Locating a prescribed mean nearest-neighbour distance among crystals of space group R-3m

Target: a mean nearest-neighbour distance of 3.13 Å within 0.05 Å. Candidates: 16 crystals of space group R-3m. Calculations: PBE+D3(BJ), CP2K, one at a time.

Already available for all candidates is the mean atomic mass:

```
candidate	mean atomic mass (u)
NaIn	69
GaAlAs2	62
MgS2	29
AlAgO2	42
AgAsS2	62
KBiO2	70
Hg2PBr	128
Bi2Se3	131
NaTlO2	65
Na5CuSb2	53
AgBiS2	95
Ag4AsF	88
Ca2Hg3Ge	126
RbLuSe2	105
NaHF2	15
Bi2Te3	160
```

Earlier results for crystals of space group R-3m show that those with a higher mean atomic mass mostly have a larger mean nearest-neighbour distance. This guides the choice among the candidates.

1. The first candidate is Bi2Se3. Its mean nearest-neighbour distance: 2.91 Å.
2. Too low. Next candidate, higher in mean atomic mass: Bi2Te3 (160 u), with 3.12 Å.

The target is 3.13 Å, and this crystal meets it. Total: two runs.